# Biaxial strain in the (11-20) plane as a handle on the mean nearest-neighbour distance of NbCrAlC (P-6m2)

So, for NbCrAlC (P-6m2), we're looking for the biaxial strain in the (11-20) plane where the mean nearest-neighbour distance comes out at 2.219 Å, within 0.001 Å. Each run is a PET-OMAD-S calculation in UPET. Before guessing, remember that the setting can only be 0, +0.8, +1.6 and +2.4 %, because those are the runs we are able to do.

Starting with 0 %, the result is 2.215 Å. Here is the reasoning. The value is too low, and stretching a crystal usually moves its atoms apart. Following that, we pick +1.6 % and get 2.223 Å. If the change were linear, the target would be at about +0.80 %. Nearest to that is +0.8 %, and the run there gives 2.219 Å. So we are within the tolerance of the target and can stop here.